The question is which of 11 crystals that contain copper has a formation energy of -0.339 eV/atom, within 0.060 eV/atom. The formation energy is calculated for one candidate at a time with MACE-MPA-0 in MACE 0.3.16. Here is the mean nearest-neighbour distance for each candidate, taken from earlier calculations:

| candidate | mean nearest-neighbour distance (Å) |
|---|---|
| AlCuAgPt (Pmmm) | 2.647 |
| TiZnCu2S4 (I-42m) | 2.322 |
| Co2Cu3AgSn2 (R3m) | 2.604 |
| Al2NiCu (Heusler) | 2.529 |
| CuAu2Pt3 (C2/m) | 2.724 |
| SrCu2P2O6 (I4/mcm) | 1.743 |
| Al3Cu3Pt2 (P-6m2) | 2.494 |
| LaTi2CuO6 (P4/mmm) | 2.097 |
| CuRh (P3m1) | 2.600 |
| BaCuRuAs2 (I-4m2) | 2.649 |
| CuPd2Sn (P4/mmm) | 2.749 |

To choose the next candidate, it helps that for crystals that contain copper a larger mean nearest-neighbour distance has mostly gone with a higher formation energy in earlier results. The first candidate is SrCu2P2O6, with a formation energy of -1.456 eV/atom. Since the result is too low, I moved to a crystal with a larger mean nearest-neighbour distance, namely LaTi2CuO6 (2.097 Å), which gives -2.780 eV/atom. LaTi2CuO6 does not follow the rule of thumb: its result is further from the target. So other factors besides the mean nearest-neighbour distance play a role. Since the result is too low, I moved to a crystal with a larger mean nearest-neighbour distance, namely CuPd2Sn (2.749 Å), which gives -0.345 eV/atom. That is within tolerance, so this crystal is the answer to the search.